The question addressed was which of 14 crystals that contain tin would have a mean nearest-neighbour distance of 2.423 Å with a tolerance of 0.040 Å. Calculations with CHGNet 0.3.0 in the chgnet package were performed on one candidate at a time.

The following table gives the mean atomic mass of each candidate, which was known before the search began.

| candidate | structure | mean atomic mass (u) |
|---|---|---|
| ZrSi2SnO8 | Immm | 32.8 |
| NiSnO3 | R-3 | 45.1 |
| Pt3Sn | Cu3Au type | 176.0 |
| HfSnTe4 | I-4 | 134.6 |
| YMn6Sn6 | P6/mmm | 87.0 |
| ZnCu2SnTe3S | P1 | 90.8 |
| RuSnPb2O6 | P4/mmm | 73.0 |
| GeSnO4 | I-4m2 | 42.6 |
| InAg6Sn | Pmm2 | 110.1 |
| SrTi2SnO6 | P4/mmm | 39.8 |
| Si7Sn | I-42m | 39.4 |
| Si2SnO6 | C222 | 30.1 |
| PtSn2 | fluorite | 144.2 |
| SnPb4Te4Se | Imm2 | 153.7 |

The choice of candidates was guided by earlier results for crystals that contain tin, in which the mean nearest-neighbour distance was mostly larger where the mean atomic mass was higher.

Starting with Pt3Sn, the calculation gave 2.872 Å. To lower the result, a candidate with a lower mean atomic mass was selected, namely HfSnTe4 (134.6 u). It gave 2.760 Å. The value lay above the target, so the search moved to a lower mean atomic mass. For ZnCu2SnTe3S, with 90.8 u, the calculation gave 2.461 Å. The value agreed with the target of 2.423 Å, so this crystal was taken as the one sought.